Which of 11 crystals of space group Pmmn has a lattice parameter a of 3.54 Å, within 0.02 Å? We answer this by calculating candidates one by one with r2SCAN+rVV10 in VASP 6.6.1.

The following table gives the known mean atomic mass for every candidate.

```json
[
  {"candidate": "CrClO", "mean atomic mass (u)": 34.5},
  {"candidate": "Cu3Sn", "mean atomic mass (u)": 77.3},
  {"candidate": "RuB2", "mean atomic mass (u)": 40.9},
  {"candidate": "AlClO", "mean atomic mass (u)": 26.1},
  {"candidate": "TiBrO", "mean atomic mass (u)": 47.9},
  {"candidate": "TaMoS4", "mean atomic mass (u)": 67.5},
  {"candidate": "ScInN2", "mean atomic mass (u)": 46.9},
  {"candidate": "TaNbN2", "mean atomic mass (u)": 75.5},
  {"candidate": "CrSBr", "mean atomic mass (u)": 54.7},
  {"candidate": "NiSi", "mean atomic mass (u)": 43.4},
  {"candidate": "TiBrN", "mean atomic mass (u)": 47.3}
]
```

Earlier results for crystals of space group Pmmn show that those with a higher mean atomic mass mostly have a larger lattice parameter a. This guides the choice of the next candidate. The search opens with Cu3Sn, whose lattice parameter a is 4.27 Å. Since the result is too high, we move to ScInN2, whose mean atomic mass of 46.9 u is lower. Its result is 3.25 Å. Joining the two most recent results by a straight line, the target should lie at a mean atomic mass of roughly 55.5 u. We therefore try CrSBr (54.7 u) and obtain 3.53 Å. This is the crystal that was sought, so the search ends here.